Finding the pressure that gives YScO3 (R-3c) a chosen lattice parameter c

The task is to find the pressure at which the lattice parameter c of YScO3 (R-3c) reaches 14.785 Å, within 0.050 Å. Calculations with MACE-MPA-0 in MACE 0.3.16 answer it. Settings are fixed in advance. They are 0, 2.5, 5 and 10 GPa, and runs are possible at these only.

The search starts at 0 GPa. The result is 15.283 Å. The value so far is too high. It is known that pressure usually shortens the lattice parameters. The next setting is therefore 5 GPa. It gives 14.750 Å. The target is met. The search ends here, after two runs. Exactly 14.785 Å would lie at about 4.67 GPa. This follows from interpolation between the runs.